### Search for the share of Si replaced by Ge that gives W2MoSi6 (C222) a target lattice parameter a

The share of Si replaced by Ge is to be found at which W2MoSi6 (C222) has a lattice parameter a of 4.73 Å, within 0.01 Å. Calculations are done with PW91 in VASP 6.6.1. Only the settings 0, 33.3, 50, 83.3 and 100 % can be used for runs.

First, 0 % is tried, giving 4.62 Å.

An extreme setting was used first and produced a result below the target. Only one side of the range is left to search. 50 % gave 4.74 Å.

This is close enough to the target. The search was completed in two runs.